### Volume per atom of TiTaC2 (R-3m) as a function of strain along [0001] under uniaxial stress

At which strain along [0001] under uniaxial stress does the volume per atom of TiTaC2 (R-3m) reach 10.58 Å³, within 0.01 Å³? PBEsol calculations in VASP answer this. Calculations are available only at -1, 0, +1 and +2 %.

First run: 0 %, giving 10.46 Å³. The value so far is too low. Since stretching a crystal usually gives it more volume, the next run uses +1 %, which gives 10.52 Å³. The last two results, joined by a straight line, point to about +2.0 %. At +2 %, the nearest setting, the result is 10.58 Å³. With this run the target of 10.58 Å³ is reached within the tolerance, after three runs in all.